## Searching among crystals that contain calcium for a target formation energy

The target is a formation energy of -3.454 eV/atom, within 0.090 eV/atom, among 11 crystals that contain calcium. Calculations with r2SCAN in the unnamed code were done for one candidate at a time.

The mean atomic mass of each candidate is already known and is listed in the table below.

```
candidate  structure  mean atomic mass (u)
Ca4TeSe3       Pm-3m                 65.60
Ca2Ti2O5      P4/mmm                 28.43
Ca5ZnO6         Amm2                 30.15
Ca3GeS         Pm-3m                 44.98
SrCaTi2O6       Amm2                 31.94
Ca3GaO         Pm-3m                 41.19
CaLaMg4        F-43m                 46.03
CaLa2S4        I-42d                 63.73
Ca2Nb2O7        C2/m                 34.36
CaTiO3           R3m                 27.19
CaGaAsO       P6_3mc                 50.18
```

For crystals that contain calcium, earlier results suggest that a higher mean atomic mass usually goes with a higher formation energy. This trend helped to decide which candidate to try next.

The first candidate is CaLa2S4, and its formation energy comes out as -2.511 eV/atom. The value is above the target, so the next candidate has a lower mean atomic mass. This is CaGaAsO (50.18 u), which gives -1.804 eV/atom. The result for CaGaAsO moved away from the target, against the rule of thumb, so the mean atomic mass is clearly not all that matters. The search continues below. Since the result is too high, I moved to Ca5ZnO6, whose mean atomic mass is lower at 30.15 u, and this gives -2.820 eV/atom. As this is too high, a crystal with a lower mean atomic mass was needed, and CaTiO3, at 27.19 u, gives -3.391 eV/atom. The result is within the tolerance of the target, which means this is the crystal being looked for. The search took four runs.